## The band gap of crystals that contain arsenic: selecting a candidate with a desired value

Among 11 crystals that contain arsenic, a crystal is sought with a band gap of 0.319 eV, within a tolerance of 0.050 eV. The band gap of each candidate is calculated in turn with LDA, using PySCF 2.15.1. Prior to these calculations, all structures were relaxed with PBE. Each candidate is listed below with its mean atomic mass, which does not need to be calculated.

| candidate | structure | mean atomic mass (u) |
|---|---|---|
| AlGaAsN | Pmc2_1 | 46.41 |
| Ga5InAs3P3 | P3m1 | 65.09 |
| Al2AsP | P-4m2 | 39.96 |
| InAs | zinc blende | 94.87 |
| AlInAs2 | R3m | 72.91 |
| CdHgAsCl | P3m1 | 105.84 |
| In6SbAs4P | P3m1 | 95.11 |
| Al3In3Sb2AsP3 | Pmm2 | 69.73 |
| Al5Sb2As2P | C2 | 55.92 |
| AlIn2As2P | Cm | 72.91 |
| Al4Sb3As | P-43m | 68.52 |

Previous results for crystals that contain arsenic indicate that the band gap is mostly smaller where the mean atomic mass is higher. This relation informs the selection.

1. The first calculation, for Al3In3Sb2AsP3, gives a band gap of 0.000 eV.
2. To raise the result, the search moves to a lower mean atomic mass, selecting Al5Sb2As2P (55.92 u). The value obtained is 1.263 eV.
3. On a linear estimate, the target should be met at a mean atomic mass near 66.24 u. Ga5InAs3P3, with a mean atomic mass of 65.09 u, is the nearest of the remaining crystals and gives 0.225 eV.

The search concluded without a result after three runs. Taken together with the guiding criterion, the computed values indicate a mean atomic mass between 55.92 u and 65.09 u for the sought crystal, but no untried candidate lies within that range. Of the crystals studied, Ga5InAs3P3 came nearest, with 0.225 eV.